Among 16 crystals of space group P3m1, we seek one whose phonon-limited resistivity at 300 K is 17.12 μΩ cm, to within 0.70 μΩ cm. Each candidate is calculated in turn with PBEsol, using the unnamed plane-wave code.

For each candidate, the Drude plasma energy has already been calculated. The table gives these values.

| candidate | Drude plasma energy (eV) |
|---|---|
| TiTa3N2 | 5.21 |
| TaNb2CN2 | 3.85 |
| TaWMo | 7.29 |
| Al3CoNiRu | 4.34 |
| Hf2TiCN2 | 6.17 |
| HfMoCN | 3.53 |
| CuPdSnSb | 6.96 |
| In3NiAg | 5.31 |
| Al2Cu3Ag | 7.25 |
| ZrTaCN | 4.12 |
| In2AuPd2 | 6.41 |
| Ta3MoC2 | 4.18 |
| AgIrRuMo | 6.12 |
| AgAu | 8.44 |
| Cu2RhIr | 5.83 |
| TaV2CN2 | 3.53 |

The choice is guided by a tendency seen in earlier results for crystals of space group P3m1: a higher Drude plasma energy mostly goes with a lower phonon-limited resistivity at 300 K.

The first candidate is In3NiAg. Its phonon-limited resistivity at 300 K comes out as 10.69 μΩ cm.

As the result is too low, we proceed to Ta3MoC2, whose Drude plasma energy of 4.18 eV is lower. The calculation gives 16.96 μΩ cm.

The value is within the tolerance of the target, and this crystal is the one sought.